For SrZrO3 (cubic perovskite), the pressure is changed until the volume per atom comes to 14.083 Å³, within 0.020 Å³. Method: PET-MAD-S 1.6. Program: UPET. Runs are available only at 0, 1.5, 3 and 6 GPa.

The search starts at 6 GPa. The result is 13.737 Å³. The value is too low, and pressure lowers the volume per atom. So 3 GPa comes next. It gives 13.970 Å³.

The last two runs, joined by a straight line, point to about 1.5 GPa. The closest available setting is 1.5 GPa, which gives 14.095 Å³. This is within the tolerance. The search ends.